Identifying a crystal with a given band gap among crystals that contain gallium

Among 10 crystals that contain gallium, we look for a band gap of 0.425 eV, allowing a tolerance of 0.090 eV. The band gap is computed with MS2 in GPAW, one candidate at a time. The crystal structures had been relaxed with PBE before these calculations.

As a guide, the known values of the mean atomic mass are listed below for each candidate.

```
candidate  structure  mean atomic mass (u)
Ga5SbP4         Imm2                 59.43
AlGa2As3          R3                 65.20
AlGa2N3           Cm                 34.74
AlGaPN           R3m                 35.42
Al2GaInO6      P-6m2                 33.45
Sc2GaInN4       Cmmm                 41.31
GaCuTe2        I-42d                 97.12
Ga4AsP3         Amm2                 55.84
GaAlN2            Cm                 31.18
GaAlAs2         P3m1                 61.64
```

Among crystals that contain gallium, a higher mean atomic mass has mostly gone together with a smaller band gap in earlier results, and the choice of candidates is guided by this.

For GaAlAs2, the first candidate, the band gap comes out as 1.232 eV.

The result lies above the target. Moving to a higher mean atomic mass, we calculate AlGa2As3 (mean atomic mass 65.20 u) and find 0.924 eV.

This is too high, so a crystal with a higher mean atomic mass comes next: GaCuTe2, whose mean atomic mass is 97.12 u. It gives 0.390 eV.

With this result, the crystal sought has been found, after three runs in total.